For VW2N3 (Amm2), the mean nearest-neighbour distance depends on the shear strain between [010] and [100]. The search seeks a mean nearest-neighbour distance of 2.1056 Å, within 0.0020 Å. The calculations use the unnamed code with PBE. The possible settings are 0, +2.25, +4.5 and +6.75 %. Values between them were not calculated.

A first calculation at 0 % yields 2.1444 Å. A result that is too high at an extreme setting leaves settings on one side only. The search therefore continued with +2.25 %. This run gave 2.1359 Å. The direction was right, but the step was too short. A run at +4.5 % follows. The result is 2.1219 Å. A linear estimate from the last two runs puts the target near +7.1 %. The closest setting is +6.75 %, which gives 2.1054 Å. The target is reached at +6.75 %, with 2.1054 Å.